A hunt through crystals of 5 elements for a target formation energy

We are looking for a crystal with a formation energy of -2.003 eV/atom, within 0.090 eV/atom, among 15 crystals of 5 elements. The formation energy of each candidate is calculated with PBEsol in SIESTA, one by one. Each candidate's mean atomic mass is known in advance, as the table shows:

```
candidate       structure  mean atomic mass (u)
Na6S2ClO8F          Fm-3m                 21.36
Li16TaNbP8O            R3                 24.03
ZrTi2NbGe4O16        I222                 34.43
YAl6GaIn4N12           P1                 39.50
TiPd2PtSi3Ge           Pm                 76.58
Cs3RbIBrCl2        P4/mmm                 95.24
Mg3ZnCd2Se3S3          Cm                 58.02
CaMg2CdI2N2          Cmm2                 60.36
NaCaHfNbO6          F-43m                 43.05
Ba2NaLiPd2H6        P-3m1                 43.62
Mg2ZnCd2Hg3Te8         Cm                122.59
Li4Ti2SiSnO10       P-4m2                 23.90
Mg2Zn3Cd2HgTe8         Cm                105.69
AlGaB3P3N2             Cm                 25.01
Zn2Co2Ru2SiGe       P-4m2                 68.94
```

Among crystals of 5 elements, a higher mean atomic mass has mostly gone together with a higher formation energy in earlier results. That helps decide which candidate to try. Our first calculation, for Li16TaNbP8O, gives -0.820 eV/atom. That is too high, so the next pick has a lower mean atomic mass: Na6S2ClO8F, at 21.36 u. It gives -2.002 eV/atom. This crystal fits the target of -2.003 eV/atom, and the search ends here.